Finding a crystal with a given shear modulus among crystals of space group P2/m

PET-OMAD-S calculations in UPET, done one candidate at a time, are used to find which of 15 crystals of space group P2/m has a shear modulus within 5.0 GPa of 48.9 GPa. From earlier calculations we already know the mean nearest-neighbour distance of every candidate, as the following table shows.

| candidate | mean nearest-neighbour distance (Å) |
|---|---|
| ScAlIn2N4 | 2.1787 |
| Hf3CN2 | 2.2523 |
| NbW3O8 | 1.9732 |
| Sc2AlInN4 | 2.1753 |
| ZrTa5C6 | 2.2211 |
| Au3PtSn4 | 2.7567 |
| NaScZn4N4 | 2.0636 |
| YScAlN3 | 2.1845 |
| Y2ScAlN4 | 2.2428 |
| Li2ScTaSe4 | 2.6375 |
| Ag3PtSn4 | 2.7497 |
| Cu3PtSn4 | 2.6077 |
| Zn3Pt4Si3 | 2.4399 |
| Zr4Si3Ge | 2.7288 |
| YGa5N6 | 2.0987 |

Earlier results for crystals of space group P2/m show that those with a larger mean nearest-neighbour distance mostly have a lower shear modulus, and we use this to guide the choice.

Sc2AlInN4 is the first candidate. Its result is 120.8 GPa. Since the result is above the target, the next candidate should have a larger mean nearest-neighbour distance. We choose Cu3PtSn4 (2.6077 Å), which gives 35.9 GPa. The value is too low. Zn3Pt4Si3, whose mean nearest-neighbour distance is smaller at 2.4399 Å, comes next and gives 50.1 GPa. With this result inside the tolerance, the search stops here, after three runs.